Share of Se replaced by Te as a means of setting the band gap of In2SeS (R3m)

The aim is to identify the share of Se replaced by Te for which In2SeS (R3m) exhibits a band gap of 0.471 eV within 0.020 eV. The calculations employ PBE+D3(BJ) as implemented in the unnamed code. In the present work, only the settings 0, 33.3, 66.7 and 100 % were accessible to calculation.

An initial calculation at 100 % yields 0.148 eV. A result that is too low at the outermost setting leaves only one direction open. The subsequent run therefore used 33.3 %, for which the value was 0.401 eV. From a linear estimate through the last two points, the target is expected near 15 %. We therefore run at 0 %, the closest available setting, and obtain 0.471 eV. The value thus meets the target of 0.471 eV within the stated tolerance, and the search ends here after three runs.